Among 12 crystals of three elements, we seek one whose formation energy is -2.2389 eV/atom, to within 0.0800 eV/atom. Runs in SevenNet 0.13.0 with SevenNet-0 give the formation energy candidate by candidate.

Already known for each candidate is the mean atomic mass, listed here:

```
candidate     structure  mean atomic mass (u)
Pb3TeSe2         P2_1/m                 151.2
LiAgO               R3m                  43.6
Fe2CoNi            Pmm2                  57.3
YScO3               R32                  36.4
Zr4CN2           I4/mmm                  57.8
Li8HfO6             R-3                  22.0
Sc4HgPb           P-6m2                  97.9
CdPbTe2          I4/mcm                 143.7
YNiBi      half-Heusler                 118.9
Mg6Te5Se           C2/m                  71.9
Na6I5Cl            C2/m                  67.3
Rb4AsF             R-3m                  72.6
```

Earlier results for crystals of three elements show a trend: the mean atomic masses and formation energies mostly rise together. This trend steers the choice of the next candidate.

We start with Fe2CoNi. Its formation energy comes out as -0.0517 eV/atom.

That is too high, so the next candidate has a lower mean atomic mass: Li8HfO6, at 22.0 u. It gives -2.2533 eV/atom.

The result matches the target of -2.2389 eV/atom within the tolerance. This is the crystal the search looks for.